Among 8 crystals of space group P2/c, we look for a density of 6.4 g/cm³, give or take 0.1 g/cm³. The candidates are calculated one after another using LDA in SIESTA. Below, each candidate is listed with its mean atomic mass, which we already know.

```
candidate,mean atomic mass (u)
SnPb,163.0
Hf4CN,123.3
ZnWO4,52.2
NbInO4,45.3
YTaO4,55.6
ScTaO4,48.3
Zr4CN,65.2
Ti4CN,36.2
```

Earlier results give us a hint for crystals of space group P2/c. Those whose mean atomic mass is higher mostly have a density that is higher, so we pick candidates with that in mind.

We start with YTaO4, whose density comes out as 7.9 g/cm³. With the result above the target, the next choice is Ti4CN, which has a lower mean atomic mass of 36.2 u. Its result is 4.8 g/cm³. Linear estimate from the last two results: a mean atomic mass of about 46.2 u. The nearest remaining candidate is NbInO4, with 45.3 u, and it gives 6.3 g/cm³. That matches the target of 6.4 g/cm³, so this is the crystal we were looking for, found after three runs.